**Selecting a crystal by band gap from crystals that contain sulfur**

Which of 11 crystals that contain sulfur has a band gap of 1.59 eV, within 0.05 eV? The band gap is calculated with r2SCAN+D3(BJ) in GPAW, one candidate at a time. Before these calculations, the structures had been relaxed with PBE+D3(BJ). For each candidate, the mean atomic mass is already available:

```
candidate	mean atomic mass (u)
GaS (P-6m2)	50.9
Al4SeS3 (P3m1)	35.4
GaInSeS (P-6m2)	73.9
In8Se7S (P3m1)	94.0
Sb2Te2S (R3m)	106.2
Ga4Te3Se2S (Cm)	85.2
SnSeS (P1)	76.6
Bi2S2O (P4/nmm)	99.6
SnSeS (Cm)	76.6
SeS (P1)	55.5
Al2SeS (P-6m2)	41.2
```

For crystals that contain sulfur, earlier results link a higher mean atomic mass to a smaller band gap in most cases. The choice of the next candidate follows this trend.

First comes In8Se7S. Its band gap is 0.68 eV.

Too low, so the search moves to a lower mean atomic mass. The choice is SeS, with 55.5 u, which gives 1.28 eV.

A straight line through the last two results puts the target at a mean atomic mass of about 35.6 u. Of the crystals left, Al4SeS3 comes nearest (35.4 u) and gives 1.60 eV.

This crystal meets the target of 1.59 eV within the tolerance and is the one that was looked for.